The task in this exercise is to find the strain along [001] under uniaxial stress that brings the minimum optical phonon frequency of NbP (I4_1md) to 175.5 cm⁻¹, to within 0.6 cm⁻¹, using PET-MAD-S 1.6 as implemented in UPET. Calculations are available only at the following settings: -1.5, 0, +1.5 and +3 %.

To start, we try 0 %, which gives 177.1 cm⁻¹. Because the result is too high and one run gives no direction, we add a run at +3 %, which yields 171.4 cm⁻¹. A straight line through the last two runs reaches the target at about +0.8 %. The nearest available setting is +1.5 %, which gives 174.2 cm⁻¹. No setting meets the target of 175.5 cm⁻¹. Its value falls between the results for 0 % and +1.5 %, which are neighbours, but both miss it. Of the two, +1.5 % comes closest at 174.2 cm⁻¹, and linear interpolation places the target at about +0.8 %.